# Which of the crystals that contain sulfur has the wanted band gap?

Among 11 crystals that contain sulfur, one with a band gap of 2.66 eV, within 0.08 eV, is wanted. The calculations are done with PBEsol in GPAW with local orbitals, candidate by candidate. For the structure relaxation, r2SCAN was used, which is not the method behind the values shown here. For every candidate, the mean atomic mass is already known. It is given in the following table.

```
candidate          mean atomic mass (u)
Li2MgSnSe3S (Pc)                   53.2
Cu3AsSe2S2 (Cmm2)                  61.0
ZnPbS2 (P3m1)                      84.2
CsRbCu2S4 (C2/m)                   59.2
Sn4Se7S (C2)                       88.3
NaInS2 (I-42d)                     50.5
ZnCu2SiS4 (I-4)                    43.6
GeAs2Te2S2 (Imm2)                  77.4
HgPbSeS (P4/mmm)                  129.7
Zn2BeS3 (P3m1)                     39.3
HgS (P6_3mc)                      116.3
```

The choice of candidate is guided by earlier results for crystals that contain sulfur, in which a higher mean atomic mass mostly came with a smaller band gap.

A first calculation for GeAs2Te2S2 gives 0.00 eV. The value falls short of the target, so we go to a lower mean atomic mass. For Zn2BeS3 (mean atomic mass 39.3 u), the result is 2.67 eV. This result meets the tolerance, so this crystal is the one we wanted.